At what number of layers does the band gap of MoS2 (R3m) come to 0.965 eV, within 0.040 eV? This is answered by calculations with PBE, carried out in GPAW. All crystal structures in this set come from an earlier relaxation with PBE+D3(BJ). The data set contains runs for 1, 2, 3 and 4 layers, and for no other settings.

A first run is made at 4 layers. It gives 0.864 eV.

The search started at one end of the available settings. That first value is too low, so the remaining candidates all lie on one side, and 2 layers comes next. Its result is 1.184 eV.

Since the results at 2 layers and 4 layers lie on either side of the target, a run is made at 3 layers in between. The result is 0.976 eV.

This meets the target of 0.965 eV within the tolerance. The search took three runs in total.

For reference, every run mentioned so far is collected in the following table in the order it was carried out.

| layers | band gap (eV) |
|---|---|
| 4 | 0.864 |
| 2 | 1.184 |
| 3 | 0.976 |